This section looks for the biaxial strain in the (001) plane that gives CaLi4N2 (I4_1/amd) a volume per atom of 12.78 Å³, within 0.05 Å³. All runs use SevenNet-l3i5 in SevenNet 0.13.0. Calculations are available only at -2.4, -1.2, 0, +1.2 and +2.4 %.

The search starts at 0 %. The result is 13.02 Å³.

A result that is too high calls for a change of setting. The change is chosen because stretching a crystal usually gives it more volume. -1.2 % is taken next. It yields 12.79 Å³. The result matches the target of 12.78 Å³ within the tolerance. No further run is needed.